## Adjusting biaxial strain in the (11-20) plane to reach a chosen volume per atom in MgZn2CdO4 (P3m1)

For MgZn2CdO4 (P3m1), I searched for the biaxial strain in the (11-20) plane that brings the volume per atom to 13.289 Å³ ± 0.020 Å³. All runs used MACE-MPA-0 in MACE. Only the settings -1, 0, +1 and +2 % are open to me for calculations.

I started at 0 % and obtained 13.418 Å³. The last value was too high. Because stretching a crystal usually gives it more volume, I chose -1 % for the next run, and it gave 13.303 Å³. The result lies within the tolerance of the target, so no further runs are needed.